Finding the biaxial strain in the (0001) plane that gives AlGa3As3P (R3m) the band gap we want

Suppose we want the band gap of AlGa3As3P (R3m) to be 0.919 eV, give or take 0.020 eV. What biaxial strain in the (0001) plane is needed? Calculations with PBEsol, using VASP, will tell us. Each calculation has to use one of the settings listed here: -1, 0, +1 and +2 %.

At -1 %, the first run comes out at 0.995 eV. Our first run sat at one end of the range of settings, and the value it gave was too high. The only way forward is towards the other end, so we try 0 % next and obtain 0.921 eV. The result is close enough to the target value of 0.919 eV, so no further runs are needed.